At which biaxial strain in the (001) plane does the band gap of BP (zinc blende) reach 1.05 eV, to within 0.02 eV? Calculations with WC in SIESTA answer this. Runs are possible only at 0, +0.8, +1.6 and +2.4 %.

A first run is made at 0 %. It gives 1.21 eV. +1.6 % comes next and gives 0.89 eV. The opening run, made at the end of the range, came out too high, which left only one direction to search. A straight line through the last two runs reaches the target at about +0.80 %. The nearest available setting, +0.8 %, gives 1.05 eV. That is within the tolerance, so the search ends here.